# Setting the mean nearest-neighbour distance of MgZn2Te3 (Imm2) by adjustment of biaxial strain in the (001) plane

The objective is a mean nearest-neighbour distance of 2.677 Å for MgZn2Te3 (Imm2), to within 0.001 Å, by adjusting the biaxial strain in the (001) plane. Each run is an r2SCAN calculation in the unnamed plane-wave code. Calculations are available only at the following settings: 0, +1, +2 and +3 %.

The first run, at 0 %, gives 2.671 Å. With the result too low, the next setting is chosen on the side indicated by physics: stretching a crystal usually moves its atoms apart. The run at +1 % returns 2.677 Å. The result agrees with the target of 2.677 Å within the tolerance, so no further runs are needed.